Calculations with PBEsol in GPAW were used to establish the pressure at which Sr2ZrSnO6 (P4/mmm) attained a volume per atom of 13.210 Å³, with a tolerance of 0.040 Å³. The grid of settings comprised 0, 3, 6, 9 and 12 GPa only.

The first run, at 0 GPa, gave 13.669 Å³. The result was too high. It is known that pressure lowers the volume per atom. The search therefore moved to 6 GPa, and this run gave 13.209 Å³. The value was within the tolerance, and the search was complete after two runs.